Question: which pressure brings the mean nearest-neighbour distance of CoNi2RuSi8 (R3m) to 2.297 Å, within 0.002 Å? Method: PBEsol in VASP. The settings that can be computed are 0, 2, 4, 6 and 8 GPa.

The search starts at 2 GPa. The result there is 2.304 Å. So far the result is too high. Since pressure usually brings the atoms closer together, the search moves to 6 GPa. The value there is 2.288 Å. A straight line through the last two runs reaches the target at about 3.7 GPa. The nearest available setting is 4 GPa. It gives 2.296 Å. That is within the allowed distance from 2.297 Å. The search is complete.

The table below lists every run in chronological order.

```
pressure (GPa)  mean nearest-neighbour distance (Å)
2                                             2.304
6                                             2.288
4                                             2.296
```